The goal is a density of 7.37 g/cm³, with a tolerance of 0.20 g/cm³, among 10 crystals of space group P2/m. We work through them one by one with PBEsol calculations in SIESTA 5.4.2. We start with the mean atomic mass, which is known for all of them.

```
candidate	mean atomic mass (u)
InAgSO	67.7
HfSn3O8	55.2
SnPbSeS	109.2
In6Co2CuAu3	121.8
Zr2TiN3	45.4
LaScO3	46.4
Ta3Mo	159.7
YSc2InN4	43.7
Ti8CN3	36.4
SrZrZn4Sb4	92.7
```

We can lean on what is known for crystals of space group P2/m. There, those with a higher mean atomic mass have mostly shown a higher density, and this guides the choice. So we try Ti8CN3 first, and the density is 4.91 g/cm³. We're under the target, so the next candidate should have a higher mean atomic mass. HfSn3O8 has 55.2 u, and it comes out at 7.32 g/cm³. This result falls within the tolerance, which makes this crystal the one being looked for.